The question is at which pressure the lattice parameter c of NbWO5 (I4mm) reaches 9.304 Å, within 0.020 Å. This can be answered with calculations using PET-OMat-S in UPET. Of all the settings one might want, only 0, 1.5, 3, 4.5 and 6 GPa can actually be computed.

I started at 0 GPa, which gives 9.408 Å. The value so far is too high. Since pressure usually shortens the lattice parameters, the next setting to try is 3 GPa, which gives 9.173 Å. Drawing a straight line through the last two points puts the target near 1.3 GPa. I used 1.5 GPa, the closest available setting, and got 9.293 Å. That falls within the tolerance around the target, which ends the search.